### Tuning the minimum direct gap of BaTiO3 (P4mm) by strain along [001] under uniaxial stress

To establish the strain along [001] under uniaxial stress at which the minimum direct gap of BaTiO3 (P4mm) equaled 3.85 eV to within 0.01 eV, a series of G0W0@PBE calculations was run in ABINIT. All calculations used structures previously relaxed with PBE. Only the settings -0.8, 0, +0.8 and +1.6 % were available for the calculations.

The starting point was 0 %, with a result of 3.90 eV. The result exceeded the target. Since one run could not indicate the direction, a further run followed at +1.6 %, which gave 3.99 eV. A straight line through the last two runs reached the target at about -0.89 %. The nearest available setting, -0.8 %, gave 3.85 eV. This value fell within the tolerance, so the search was concluded after three runs.